Finding the biaxial strain in the (110) plane at which AlSb (zinc blende) reaches a target density

Using PET-OMAD-S in UPET, we look for the biaxial strain in the (110) plane that brings the density of AlSb (zinc blende) to 4.145 g/cm³, within 0.009 g/cm³. We're limited here, because the only settings available for a run are -1.5, -0.75, 0, +0.75 and +1.5 %.

First we try 0 %. That gives 4.237 g/cm³.

What we have so far is too high. Physics helps here: stretching a crystal usually lowers its density. Following that, the next setting is +1.5 %, and it gives 4.147 g/cm³.

This lands close enough to 4.145 g/cm³, so we are done after two runs.